Among 9 crystals of space group R3m, one with an effective electron mass of 0.379 mₑ, within 0.050 mₑ, is sought. Calculations use WC in SIESTA, one candidate per run.

Known minimum direct gaps of the candidates, from earlier calculations, are as follows.

```json
[
  {"candidate": "Zn3Cd2S5", "minimum direct gap (eV)": 1.518},
  {"candidate": "RbClO3", "minimum direct gap (eV)": 4.608},
  {"candidate": "KClO3", "minimum direct gap (eV)": 4.507},
  {"candidate": "Zn3GaInO6", "minimum direct gap (eV)": 1.095},
  {"candidate": "SrHfO2F2", "minimum direct gap (eV)": 4.617},
  {"candidate": "CsClO3", "minimum direct gap (eV)": 4.726},
  {"candidate": "TiSnPb2O6", "minimum direct gap (eV)": 2.508},
  {"candidate": "Al3InP4", "minimum direct gap (eV)": 1.963},
  {"candidate": "Zn5Se4S", "minimum direct gap (eV)": 1.428}
]
```

Among crystals of space group R3m, minimum direct gap and effective electron mass mostly rise together in earlier results: a larger minimum direct gap goes with a larger effective electron mass. The search uses this.

Candidate 1: RbClO3. Result: 1.156 mₑ.

The result is above the target, so the next candidate has a smaller minimum direct gap: Al3InP4, at 1.963 eV. It gives 0.330 mₑ.

Al3InP4 meets the target with 0.330 mₑ, after two runs.